A target maximum zone-centre phonon frequency without LO shift of 847 cm⁻¹, with a tolerance of 1 cm⁻¹, is set for HfSiC2 (P3m1). The required biaxial strain in the (11-20) plane is located by calculations with PBE in VASP 6.6.1. Runs are possible only at the following settings: -1.5, -1, -0.5 and 0 %.

A first run is made at -1 % and gives 855 cm⁻¹. A second run at -0.5 % is needed, because the first value is too high and one run gives no direction. It yields 846 cm⁻¹. This lies within the tolerance of the target, and the search is stopped here. Interpolation between the runs places exactly 847 cm⁻¹ at about -0.556 %.